Using VASP 6.6.1 with PBEsol, I looked for the biaxial strain in the (010) plane at which the effective hole mass of CaZn2CdO4 (Amm2) came to 0.51 mₑ, allowing a deviation of 0.01 mₑ. Runs were possible at -1.5, 0, +1.5 and +3 % and at no other settings.

The starting point was 0 %, and the run there gave 0.59 mₑ. Too high, and one point was not enough to know the direction. A second run at -1.5 % gave 0.61 mₑ. That moved away from the target, so I went to the other side, to +1.5 %, which gave 0.56 mₑ. That moved in the right direction but fell short, so I went further, to +3 %, which gave 0.51 mₑ. The result was within the tolerance, which ended the search after four runs.